This page records a search among 12 crystals that contain aluminium for a Debye temperature of 552.5 K (tolerance 20.0 K). Each candidate was calculated individually with PET-OMat-S as implemented in UPET 0.3.1.

Each candidate is listed below together with its known mean atomic mass.

<table>
<tr><th>candidate</th><th>mean atomic mass (u)</th></tr>
<tr><td>Al2In7Ni6 (R3)</td><td>81</td></tr>
<tr><td>Al2Ga3Sb2As2P (Cm)</td><td>69</td></tr>
<tr><td>ZrHfAl4C5 (R3m)</td><td>40</td></tr>
<tr><td>GaAlSb2 (R3m)</td><td>85</td></tr>
<tr><td>AlIn5SbAs4P (Pm)</td><td>88</td></tr>
<tr><td>AlGaIn2As2P2 (Pmm2)</td><td>67</td></tr>
<tr><td>AlFe2Sn (P-3m1)</td><td>64</td></tr>
<tr><td>Al2In3Bi2As3 (R3m)</td><td>104</td></tr>
<tr><td>Al4CuAg (Cmmm)</td><td>47</td></tr>
<tr><td>Al4Cu5Ir (C2/m)</td><td>62</td></tr>
<tr><td>Al6Cu3PtRu2 (P4/mmm)</td><td>62</td></tr>
<tr><td>AlN (wurtzite)</td><td>20</td></tr>
</table>

Within crystals that contain aluminium, the mean atomic mass and the Debye temperature have mostly moved in opposite directions in earlier results, those with a higher mean atomic mass having a lower Debye temperature. The next candidate is chosen accordingly.

A first calculation on AlGaIn2As2P2 yields 311.7 K.

The value lies below the target. ZrHfAl4C5, whose mean atomic mass is lower at 40 u, is therefore calculated next and gives 697.7 K.

Linear estimate from the last two results: a mean atomic mass of about 50 u. The closest remaining candidate is Al4CuAg, at 47 u. It gives 368.6 K.

No untried candidate has a mean atomic mass in the range from 40 u to 47 u, which is where the results so far and the guiding rule place the wanted crystal. The search therefore stops here. The nearest value obtained was 697.7 K, for ZrHfAl4C5.